This section determines the biaxial strain in the (001) plane at which NiSi3P4 (I-42m) has a density of 3.136 g/cm³, to within 0.005 g/cm³, using PBEsol calculations in GPAW. Only a fixed set of settings could be run, namely -1, 0, +1 and +2 %.

The starting point was +1 %, where the value came out as 3.167 g/cm³. It is known that stretching a crystal usually lowers its density. Because the current value was too high, this pointed to +2 % as the next setting, and the run there gave 3.136 g/cm³. The result meets the target of 3.136 g/cm³ within the tolerance, which ended the search after two runs.